# Which of the crystals of the WC type has the shear modulus we want

We search 14 crystals of the WC type for a shear modulus of 43 GPa, within 4 GPa, calculating one candidate at a time with SevenNet-l3i5 in SevenNet. We know the mean nearest-neighbour distance of every candidate from earlier calculations. The table shows them.

| candidate | mean nearest-neighbour distance (Å) |
|---|---|
| TiN | 2.1591 |
| CuRh | 2.6313 |
| ZrHf | 3.1638 |
| CoCu | 2.5023 |
| MoN | 2.1935 |
| LiPd | 2.6433 |
| CoPt | 2.6629 |
| AuPt | 2.8419 |
| CoRh | 2.5692 |
| AlP | 2.5602 |
| NbP | 2.5523 |
| AgMo | 2.7829 |
| CoAg | 2.7119 |
| InP | 2.8154 |

We lean on a trend from earlier results. In crystals of the WC type, the ones with a larger mean nearest-neighbour distance mostly show a lower shear modulus, and that tells us where to look.

We start with CoPt, and its shear modulus comes out at 66 GPa.

The result is above the target, so we go for a larger mean nearest-neighbour distance. With InP, at 2.8154 Å, we get 13 GPa.

If we draw a straight line through the last two points, the target sits near a mean nearest-neighbour distance of 2.7291 Å. The closest remaining candidate is CoAg, at 2.7119 Å, and it gives 44 GPa.

This crystal meets 43 GPa, and we need to look no further.